Using SIESTA and vdW-DF2, a series of runs was performed on CaLa2S4 (I-42d) to locate the biaxial strain in the (001) plane at which its band gap equals 2.125 eV within 0.009 eV. All calculations start from structures relaxed with PBEsol. Results can be obtained at -2, -1, 0, +1 and +2 %, but not at intermediate or further settings.

The first run, at +1 %, gives 2.108 eV. A second run at +2 % is needed to find the direction, since the value so far is too low. It returns 2.131 eV. The result is within the tolerance, so no further runs are needed. The search required two runs in total. Between the runs, interpolation gives about +1.74 % as the setting for precisely 2.125 eV.